We want to find the biaxial strain in its plane that brings the mean nearest-neighbour distance of Mo2SeS3 (single layer) to 2.4306 Å, within 0.0007 Å. The mean nearest-neighbour distance is calculated with PET-OMat-S, using UPET 0.3.1. The available settings are limited to 0, +0.5, +1 and +2 %, and no runs are possible between or beyond them.

Starting at +0.5 %, the calculation gives 2.4336 Å. So far the result is too high. It is known that stretching a crystal usually moves its atoms apart, and this points to 0 % as the next setting. That run gives 2.4302 Å. The value falls within the tolerance of the target, which completes the search in two runs.